Target: minimum direct gap of Li2O (antifluorite) equal to 5.04 eV, tolerance 0.02 eV. Variable: biaxial strain in the (110) plane. Method: AM05. Program: VASP 6.6.1. Runs are available only at the following settings: 0, +0.8, +1.6 and +2.4 %.

The initial calculation at +2.4 % yields 4.97 eV. First run: boundary setting, value too low. Consequently only one direction is open. The next run, with +0.8 %, returns 5.21 eV. Assuming a linear dependence between the last two runs gives +1.93 %. The closest setting available, +1.6 %, yields 5.09 eV. The search ends without a setting that satisfies the tolerance. Adjacent settings +1.6 % and +2.4 % bracket the target of 5.04 eV, but both miss it by more than the tolerance. +1.6 % comes closest, with 5.09 eV. By linear interpolation, the target would be reached at about +1.93 %.